Density among crystals of space group R3m that contain nitrogen

Among 11 crystals of space group R3m that contain nitrogen, one is sought whose density equals 5.212 g/cm³ to within 0.200 g/cm³. Candidates are calculated in turn with r2SCAN, using VASP. Each candidate is listed below with its mean atomic mass, a quantity already known:

\begin{tabular}{lr}
\hline
candidate & mean atomic mass (u) \\
\hline
AlGa6As4N3 & 56.22 \\
AlGa6P4N3 & 43.66 \\
Hf2TiNbN4 & 69.22 \\
HfNb4C2N3 & 61.62 \\
NaAsBrN & 47.96 \\
HfTi2Nb2N5 & 53.01 \\
Ca2AuN & 72.78 \\
Al2GaInN4 & 36.82 \\
Al3B4N7 & 15.87 \\
AlGa6Sb4N3 & 69.60 \\
Ti2Nb2VN5 & 40.25 \\
\hline
\end{tabular}

The selection is guided by a trend found earlier for crystals of space group R3m that contain nitrogen: those with a higher mean atomic mass tend to have a higher density.

The first candidate is HfNb4C2N3, for which the density comes out as 9.175 g/cm³. Being too high, this result points to a crystal with a lower mean atomic mass. The choice falls on Al2GaInN4 (36.82 u), which yields 5.135 g/cm³. This crystal therefore meets the requirement, and the search ends.